The biaxial strain in the (001) plane is sought at which the maximum zone-centre phonon frequency without LO shift of Al4As3P (Pmm2) comes to 398.1 cm⁻¹, to within 0.8 cm⁻¹. Runs use PBEsol with VASP. Calculations are available only at 0, +1, +2 and +3 %.

The search begins at +2 % with a result of 403.0 cm⁻¹. Too high so far. A second run at +1 % fixes the direction and gives 408.0 cm⁻¹.

Drawing a straight line through the last two runs puts the target near +3.0 %. The closest available setting is +3 %, which gives 397.9 cm⁻¹. The result lies within the tolerance, and the search stops here.

Below is a list of all runs, in the order in which they were made.

```
strain (%)  max. phonon at Γ, no LO shift (cm⁻¹)
2                                          403.0
1                                          408.0
3                                          397.9
```